### Screening of crystals of space group P-4m2 that contain phosphorus with respect to shear modulus

For a set of 11 crystals of space group P-4m2 that contain phosphorus, a candidate with a shear modulus of 23.7 GPa, within 0.9 GPa, was sought. The calculations were performed with SevenNet and SevenNet-l3i5, one candidate at a time. The formation energy of each candidate, as known from earlier calculations, is listed in the following table.

| candidate | formation energy (eV/atom) |
|---|---|
| Al2SbP | -0.3410 |
| In3AuP2Te2 | -0.2278 |
| CdPbP2 | 0.0930 |
| Al3GaSb2P2 | -0.3473 |
| In3AgP2Te2 | -0.2491 |
| In6SbAs2P3 | -0.2076 |
| Zn3Sn2PbP6 | -0.1404 |
| Nb4Ni3P8 | -0.7805 |
| GaAlP2 | -0.5352 |
| Ga2SbP | -0.2272 |
| In2SbP | -0.1580 |

Earlier results for crystals of space group P-4m2 that contain phosphorus show that those with a higher formation energy mostly have a lower shear modulus. This trend was used to guide the choice of candidates. The calculation for GaAlP2, chosen as the first candidate, yielded 40.6 GPa. As the value was too high, In2SbP was taken next because of its higher formation energy of -0.1580 eV/atom. A value of 20.2 GPa was obtained. A straight line through the last two results put the target at a formation energy of about -0.2227 eV/atom. Of the candidates left, Ga2SbP came nearest, at -0.2272 eV/atom, and gave 30.2 GPa. Fitting a straight line to the last two results pointed to a formation energy of about -0.1822 eV/atom. Next was In6SbAs2P3, with -0.2076 eV/atom, the nearest available. Result: 24.3 GPa. This crystal matches the target of 23.7 GPa within the tolerance and was accordingly taken as the result of the search.